Finding the biaxial strain in the (0001) plane that sets the Poisson's ratio of Zn2TeS (P3m1)

Which biaxial strain in the (0001) plane brings the Poisson's ratio of Zn2TeS (P3m1) to 0.292? We accept results within 0.001. Each run is done with Quantum ESPRESSO at the PBEsol level. The list of possible settings is fixed: 0, +1, +2 and +3 %. Runs at other settings are not possible.

Starting point: 0 %. This gives 0.308. Run one sat at the edge of the available settings. The value it gave was too high. So the search can only move one way from here. Next up is +2 %, which gives 0.292. This matches 0.292 within the tolerance. No further runs are needed.